### Searching crystals of space group P-4m2 for a wanted formation energy

We search 11 crystals of space group P-4m2 for a formation energy of -1.527 eV/atom, within 0.100 eV/atom. Each candidate needs its own calculation. These use SevenNet-l3i5 in SevenNet. We already have the mean atomic mass of each candidate. The table shows these values.

```
candidate,mean atomic mass (u)
ZrHfGe2O8,45.25
ZrHf2SiO8,50.36
SiGe2Pb,95.14
LuTaO4,69.99
ScNbO4,33.64
YNbS2O2,46.32
Zr4Ni3P8,52.58
GaInP2,61.62
In6SbAs2P3,87.79
ZrSnTe4,120.06
NbCo3Cu3Ru,70.18
```

The choice is guided by earlier results for crystals of space group P-4m2. In those, the mean atomic mass and the formation energy mostly increase together. A higher mean atomic mass therefore points to a higher formation energy. We begin with GaInP2, which gives -0.313 eV/atom. Too high. We move to a lower mean atomic mass and choose ScNbO4 (33.64 u). The result is -2.844 eV/atom. The last two results give a linear estimate. The target should lie at a mean atomic mass of about 48.20 u. Among those left, YNbS2O2 is closest at 46.32 u. It yields -1.555 eV/atom. The result is close enough to the target. This crystal is the answer.